Determination of the biaxial strain in the (111) plane at which MgSe (rock salt) attains a target volume per atom

Target: a volume per atom of 20.49 Å³ (tolerance 0.05 Å³) for MgSe (rock salt), adjusted through the biaxial strain in the (111) plane. Method: PBE, Quantum ESPRESSO. Calculations are available only at -1.2, 0, +1.2 and +2.4 %.

The search starts at +2.4 %, with a result of 21.61 Å³.
The result is too high. The side of the next step is fixed by the fact that stretching a crystal usually gives it more volume, and the run at +1.2 % gave 21.25 Å³.
From a straight line through the previous two runs, the target is expected at about −1.3 %. The next run was therefore made at −1.2 % and gives 20.52 Å³.
The result at −1.2 %, 20.52 Å³, lies within the tolerance, so the search ends after three runs.

The runs are collected below in the order in which they were made.

| strain (%) | volume per atom (Å³) |
|---|---|
| 2.4 | 21.61 |
| 1.2 | 21.25 |
| −1.2 | 20.52 |